## Tuning the density of NaNbO3 (R3m) by biaxial strain in the (0001) plane

Using SIESTA with PW91, runs at several values of the biaxial strain in the (0001) plane are made until the density of NaNbO3 (R3m) is within 0.01 g/cm³ of 4.34 g/cm³. Runs are available only at the following settings: -1.5, -0.75, 0, +0.75 and +1.5 %.

Starting at 0 %, the calculation gives 4.28 g/cm³. At this point the value is too low. We know that stretching a crystal usually lowers its density. Following that, the next choice is -1.5 %, and the result is 4.34 g/cm³. That is within the tolerance, so the search ends here.